At which biaxial strain in the (0001) plane does the elastic constant C12 of SrAlGeH (P3m1) come to 32.4 GPa, to within 0.8 GPa? This is answered here by PBEsol calculations using Quantum ESPRESSO. Calculations are available only at the settings -1, 0, +1 and +2 %.

The initial run is carried out at 0 % and gives 38.9 GPa. As the result is too high and a single run does not indicate the direction, a second calculation is performed at +2 %, yielding 28.3 GPa. A straight line through the last two runs reaches the target at about +1.2 %. The nearest available setting, +1 %, gives 32.9 GPa. Agreement with the target within the tolerance is reached, and the search is closed, three runs having been made.